The aim is the thickness of a film with (100) faces at which Ta2Ni3 (P4/nmm) has a density of states near the Fermi level of 0.90 states/eV per atom, within 0.02 states/eV per atom. Runs with BLYP in SIESTA are used to find it. Geometries were taken from a prior relaxation with r2SCAN. The available settings are limited to 4.7, 6.3, 7.8 and 9.4 Å.

At 4.7 Å, the first result is 1.26 states/eV per atom.

With the extreme setting, the first result was too high. The search therefore continued on the one remaining side with 7.8 Å, which gave 1.02 states/eV per atom.

The change was in the right direction but too small. Going further, to 9.4 Å, gives 0.89 states/eV per atom.

The value is close enough to the target, so no further run is needed. The search took three runs.